## Identifying, among crystals that contain iron, a crystal of given volume per atom

Among 10 crystals that contain iron, one with a volume per atom of 14.10 Å³ to within 0.40 Å³ is sought. Candidates are calculated one after another, using SevenNet-0 in SevenNet 0.13.0. The following table lists the mean atomic mass, already known, for each candidate.

```
candidate           mean atomic mass (u)
FeAsI (Pmn2_1)                        86
FeCoNi (P3m1)                         58
FePd (CsCl type)                      81
FeCoNi2 (Pmm2)                        58
Fe3Co4Ni4Pt (Pmm2)                    69
FePdSnPb3 (C2)                       150
FeMo3N4 (P2/m)                        50
MnFe2Co2Ni7 (Amm2)                    58
FeP2 (Pnnm)                           39
FeCo2SnC (P4/mmm)                     61
```

Within crystals that contain iron, earlier results associate a higher mean atomic mass mostly with a larger volume per atom, which guides the choice.

1. The search begins with FeAsI, which gives 19.40 Å³.
2. The result is too high. The next candidate therefore has a lower mean atomic mass: FeMo3N4, at 50 u, which gives 9.94 Å³.
3. A linear estimate from the last two results puts the target near a mean atomic mass of 66 u. The nearest remaining candidate is Fe3Co4Ni4Pt (69 u), which yields 11.39 Å³.
4. The result is too low. The next candidate therefore has a higher mean atomic mass: FePd, at 81 u, which gives 14.24 Å³.

This lies within the tolerance, which identifies this crystal as the one sought.